**Screening crystals that contain vanadium for a given shear modulus**

The aim is to find, among 12 crystals that contain vanadium, one with a shear modulus of 55 GPa, to within 2 GPa. Candidates are calculated one after another with SevenNet-0, using SevenNet 0.13.0.

Here are the formation energies of all candidates, taken from earlier calculations.

```
candidate   structure  formation energy (eV/atom)
HfTaVN3           P-6                     -1.0284
V4N             Pm-3m                     -0.6349
VNiPt            Imm2                     -0.4411
Hf3VSi4Ge4       C222                     -0.4306
VNiMo2Si2        Pmma                     -0.4449
HfVWC2            R3m                     -0.4752
VMo2N3          P-3m1                     -0.6990
V6GeSn           Pm-3                     -0.1951
TiVSi4           F222                     -0.5320
HfVN2           P-6m2                     -1.3020
Hf2VCN2         P-3m1                     -1.2416
ZrTiVN3          I4mm                     -1.4188
```

Earlier results for crystals that contain vanadium show that those with a higher formation energy mostly have a lower shear modulus. This guides the choice of the next candidate.

Candidate 1 is TiVSi4. The calculation gives 59 GPa. The result is too high. We move to a crystal with a higher formation energy, HfVWC2 (-0.4752 eV/atom), which gives 82 GPa. The result for HfVWC2 moved away from the target, against the rule of thumb. So formation energy alone does not settle it, and the search goes on. Since the value lies above the target, we take V6GeSn, whose formation energy is higher at -0.1951 eV/atom. Its result is 48 GPa. That is below the target, so the next candidate has a lower formation energy: Hf3VSi4Ge4, at -0.4306 eV/atom. It gives 50 GPa. Below the target. Next is VNiMo2Si2, with a formation energy of -0.4449 eV/atom, which is lower. The calculation gives 56 GPa. Since this lies within the tolerance, the search ends with this crystal.